## Setting share of O replaced by S for a target lattice parameter b in ZnPt3O6 (Cmmm)

The question is at which share of O replaced by S the lattice parameter b of ZnPt3O6 (Cmmm) reaches 10.5678 Å, within 0.0900 Å. Calculations with PBE in the unnamed plane-wave code answer it. The permitted settings are 0, 16.7, 66.7 and 100 %. Runs at other settings are not possible.

The first run, at 0 %, gives 10.0296 Å. The opening run used the extreme setting at one end. Its value lay below the target. The remaining candidates all lie on one side of it. Of these, 16.7 % comes next. It yields 10.5163 Å. The result matches the target of 10.5678 Å within the tolerance. The search stops after two runs.